Search over biaxial strain in the (001) plane for a set strain normal to the plane in Zr3TiO8 (I-42m)

The target is a strain normal to the plane of −0.556 % for Zr3TiO8 (I-42m), with a tolerance of 0.100 %. The setting varied is biaxial strain in the (001) plane. Each run is a MACE-MPA-0 calculation in MACE. The choice of setting is limited to -1.5, -0.75, +0.75 and +1.5 %.

Starting at +1.5 % gives a value of −1.000 %.

A value that is too low calls for a change of setting. It is known that a crystal that is stretched in a plane usually gets thinner across it. This points to −0.75 %. With −0.75 %, the value is 0.543 %.

The last two points, joined by a straight line, meet the target at about +0.85 %. The closest setting on offer is +0.75 %. There the value is −0.512 %.

That is within the allowed distance from −0.556 %. The search is complete.

The table below lists every run in chronological order.

```
strain (%)  normal strain (%)
1.5                    −1.000
−0.75                   0.543
0.75                   −0.512
```